How the formation energy of Sn2SeS3 (single layer) depends on share of S replaced by Te: status of the search

For Sn2SeS3 (single layer), I want to know at which share of S replaced by Te the formation energy equals -0.3430 eV/atom to within 0.0100 eV/atom. I run UPET with PET-OMAD-S at a series of settings to find out. For this question I am limited to the settings 0, 16.7, 50, 83.3 and 100 %, and I cannot place runs between them.

My first calculation was at 50 %. The result is -0.2445 eV/atom. The value is too high so far. With only one point the direction is unknown, so next I calculated at 0 % and got -0.4050 eV/atom. Fitting a line to the last two runs puts the target at about 19 %, so I went to 16.7 % as the nearest setting. It gives -0.3493 eV/atom. This is within the tolerance, so I stopped the search after three runs.

The table below lists all the runs I have described so far, in the order I made them.

```
share replaced (%)  formation energy (eV/atom)
50                                     -0.2445
0                                      -0.4050
16.7                                   -0.3493
```